## Tuning the biaxial strain in the (001) plane to reach a chosen mean nearest-neighbour distance in Zr7HfN8 (C2/m)

Which biaxial strain in the (001) plane brings the mean nearest-neighbour distance of Zr7HfN8 (C2/m) to 2.2545 Å? We accept anything within 0.0010 Å. To find out, we run PBEsol in VASP 6.6.1. There are runs at -2.25, -1.5, -0.75 and 0 %. Those are the only settings we can use.

The first run is at −0.75 %. It gives 2.2517 Å. The value came out too low. What we know is that stretching a crystal usually moves its atoms apart. So 0 % is the sensible next step. It gives 2.2569 Å. The target 2.2545 Å is between two neighbouring settings, −0.75 % and 0 %. Each result is outside the tolerance. The closer of the two is 0 %, which gives 2.2569 Å. If we connect the two results with a straight line, it reaches the target at about −0.35 %.